Out of 10 crystals of three elements, which one has an effective hole mass of 1.832 mₑ within 0.070 mₑ? Candidates are calculated one at a time with r2SCAN+D3(BJ) in the unnamed code to answer this. The crystal structures were relaxed beforehand with r2SCAN.

Earlier calculations already give the minimum direct gap for every candidate, as listed here:

```
candidate  structure  minimum direct gap (eV)
Y2CdS4        spinel                     1.58
LiNbO3           R3c                     4.07
AlIn6As7          Cm                     0.37
Al3InO6          R-3                     4.70
LaNbSe4       I4_1/a                     1.07
Zn5Te4Se         R3m                     1.18
LaNbS4        I4_1/a                     1.58
CuAsS2          Pnma                     0.45
ZrGeO4        Pmn2_1                     2.66
HfGeO4        Pmn2_1                     2.82
```

In earlier results for crystals of three elements, those with a larger minimum direct gap have mostly had a larger effective hole mass as well, and this guides the choice here. The first candidate is Al3InO6, and its effective hole mass comes out at 1.960 mₑ. That is too high, so the next candidate should have a minimum direct gap that is smaller: LiNbO3, with 4.07 eV. It gives 1.937 mₑ. Following a linear estimate based on the last two results, a minimum direct gap near 1.19 eV should hit the target. Among the candidates left, Zn5Te4Se (1.18 eV) is nearest and gives 0.245 mₑ. The result is too low, so a crystal whose minimum direct gap is larger comes next. That is HfGeO4 (2.82 eV), which gives 1.796 mₑ. This is the one we were after, which ends the search after four runs.